At what biaxial strain in the (0001) plane does NiCu3 (R-3m) have an in-plane stress of -9.4 GPa, within 0.8 GPa? This is determined by calculation, using LDA in SIESTA. For this study, calculations are possible at -2, -1, +1 and +2 % and at no other setting.

The first run, at +1 %, gives 3.7 GPa. With the current result too high, the search moves to -2 %, because more stretching needs more tensile stress. The new value is -9.7 GPa. The result is within tolerance of the target of -9.4 GPa, and the search closes here. Interpolation between the runs suggests that -9.4 GPa exactly corresponds to about -1.93 %.